Density across crystals of space group Immm

Goal: find, among 14 crystals of space group Immm, a crystal whose density is 17.472 g/cm³ within 0.500 g/cm³. Calculations use CHGNet 0.3.0 in the chgnet package, one candidate at a time.

Candidates and their known mean atomic mass:

```
candidate  mean atomic mass (u)
Co3Ir2                    112.2
ZrSi2SnO8                  32.8
Zr3CN2                     52.3
TiAl4                      31.2
AlNiF5                     25.8
HfNb4N5                    62.0
Ca2Cu3O5                   35.1
Ca2Zn3O5                   35.6
Pt2Mo                     162.0
Sc3CoC4                    30.2
VSn3O8                     44.6
AlGa2N3                    34.7
TiTa2NbO8                  52.6
Hf2TiN3                    74.5
```

Previous data on crystals of space group Immm link a higher mean atomic mass to a higher density in most cases, and that steers which candidate comes next.

The search starts with AlGa2N3, whose density comes out at 6.120 g/cm³. Too low. Next is Pt2Mo, which has a higher mean atomic mass (162.0 u), giving 17.339 g/cm³. Close enough to 17.472 g/cm³. This crystal is the one, found after two runs.